We have 13 crystals that contain scandium. We want one whose formation energy is -0.51 eV/atom, give or take 0.05 eV/atom. The formation energy comes from PBE calculations in GPAW, one crystal after another.

The table below gives the mean atomic mass of all candidates. These values are known beforehand.

| candidate | mean atomic mass (u) |
|---|---|
| ScInGeSe4 (I-4m2) | 78.3 |
| ScAlN2 (I4_1/amd) | 25.0 |
| ScGa3C3 (P6_3/mmc) | 41.5 |
| Sc3NiC4 (Immm) | 30.2 |
| ScNiAu2O4 (P-3m1) | 70.2 |
| ScSn3As4 (Pm-3m) | 87.6 |
| ScAlN2 (P-3m1) | 25.0 |
| ScTi2AlO6 (P4/mmm) | 26.4 |
| ScBiSb2Te3Se3 (Pm) | 111.7 |
| Sc2GeTe3S (Imm2) | 82.5 |
| ScCuTe2 (R-3m) | 90.9 |
| Sc2BeP2Se (P-6m2) | 40.0 |
| NaLiSc2Se4 (P4/mmm) | 54.5 |

We use a trend from earlier results. In crystals that contain scandium, the formation energy is mostly higher when the mean atomic mass is higher. First candidate: Sc2BeP2Se. Result: -0.92 eV/atom. Below the target. Next candidate: NaLiSc2Se4, with a higher mean atomic mass of 54.5 u. Result: -1.43 eV/atom. The result for NaLiSc2Se4 moved away from the target. This goes against the rule of thumb. So mean atomic mass is not all that counts. The search goes on. Since the result is too low, we choose a crystal with a higher mean atomic mass. This is ScCuTe2, at 90.9 u. Its result is -0.62 eV/atom. This is too low. So the next crystal should have a higher mean atomic mass. We take ScBiSb2Te3Se3, with mean atomic mass 111.7 u. It gives -0.52 eV/atom. This is the crystal we wanted. It took four runs.